**Screening niobium-doped crystals for a target maximum gap near the Fermi level**

Worked exercise: from a list of 11 niobium-doped crystals, identify one with a maximum gap near the Fermi level of 3.538 eV, give or take 0.100 eV. The calculations use r2SCAN in the unnamed plane-wave code and are done one by one.

Earlier calculations have provided the distance to the site's neighbours for every candidate. These are collected in the following table.

| candidate | crystal structure | defect | mean distance to neighbours (Å) |
|---|---|---|---|
| SiGe | zinc blende | Nb-doped, cell of 54 atoms | 2.53 |
| AlAs | zinc blende | Nb-doped, cell of 54 atoms | 2.55 |
| Y2O3 | C2/m | Nb-doped, cell of 30 atoms | 2.31 |
| Cs2SnI5Br | I4mm | Nb-doped, cell of 36 atoms | 2.78 |
| SrTa2O6 | P4/mmm | Nb-doped, cell of 36 atoms | 1.99 |
| Si3N4 | P6_3/m | Nb-doped, cell of 42 atoms | 1.97 |
| HfSiC2 | Cm | Nb-doped, −1.5% biaxial strain in the (11-20) plane, cell of 32 atoms | 2.05 |
| PbTiO3 | P4mm | Nb-doped, +2% biaxial strain in the (001) plane, cell of 40 atoms | 2.02 |
| Ni2SiO4 | spinel | Nb-doped, cell of 28 atoms | 1.89 |
| Ba4Ta2O9 | P6_3/m | Nb-doped, cell of 30 atoms | 1.88 |
| SnSiO4 | Cmmm | Nb-doped, cell of 24 atoms | 2.03 |

We are guided by earlier results for niobium-doped crystals: within this group, a larger distance to the site's neighbours mostly goes with a smaller maximum gap near the Fermi level.

We begin with Nb-doped AlAs, and its maximum gap near the Fermi level is found to be 0.713 eV.

The target has not been reached, and so the next choice is Nb-doped Ni2SiO4, with a smaller distance to the site's neighbours (1.89 Å). This gives 2.019 eV.

The result is below the target. The next candidate should have a smaller distance to the site's neighbours, and Nb-doped Ba4Ta2O9, at 1.88 Å, gives 4.377 eV.

The search closes without a result. Both the rule used to choose candidates and the values computed so far point to a distance to the site's neighbours in the interval from 1.88 Å to 1.89 Å, and no candidate left untested lies in it. Of the crystals examined, Nb-doped Ba4Ta2O9 came closest, at 4.377 eV.